Using PET-MAD-S 1.6 in UPET, we look for the biaxial strain in the (0001) plane at which TaNbCo6 (P-6m2) reaches a strain normal to the plane of -0.667 %, allowing a deviation of 0.100 %. The calculations can only be run at the following settings: -2.4, -1.2, +1.2 and +2.4 %.

At +2.4 %, the starting point, the result is -1.431 %. Our current result is too low. We know from physics that a crystal that is stretched in a plane usually gets thinner across it. This points to +1.2 % as the next setting, and the calculation gives -0.706 %. This result is close enough to the target of -0.667 %, and the search stops after two runs.